Exercise: which of 10 crystals of space group Pmmn has a band gap of 1.345 eV, within 0.100 eV? The band gap is calculated with HSE06@PBE in GPAW, one candidate at a time. Structures: relaxed with PBEsol before the calculations reported here. The table below lists the mean atomic mass of each candidate, known in advance.

| candidate | mean atomic mass (u) |
|---|---|
| Ta2Se5 | 108 |
| MgPbS2 | 74 |
| CaZnS2 | 42 |
| CdPbS2 | 96 |
| Ta2O5 | 63 |
| Mg2Zn2OF6 | 28 |
| NaTa3O8 | 58 |
| ZrHfS4 | 66 |
| Ta2S5 | 75 |
| SnPbOF2 | 76 |

Earlier results for crystals of space group Pmmn show mean atomic mass and band gap mostly moving in opposite directions: a higher mean atomic mass, a smaller band gap. The next candidate is chosen accordingly.

1. Calculating Ta2S5 first yields a band gap of 1.686 eV.
2. The result is above the target, so we move to a higher mean atomic mass and take SnPbOF2, at 76 u. Result: 2.922 eV.
3. With SnPbOF2, the result departs from the target despite the rule of thumb. Mean atomic mass is therefore not everything, and we proceed. Since the value is too high, CdPbS2 follows, its mean atomic mass being higher at 96 u. It yields 1.273 eV.

This is the crystal sought, found after three runs.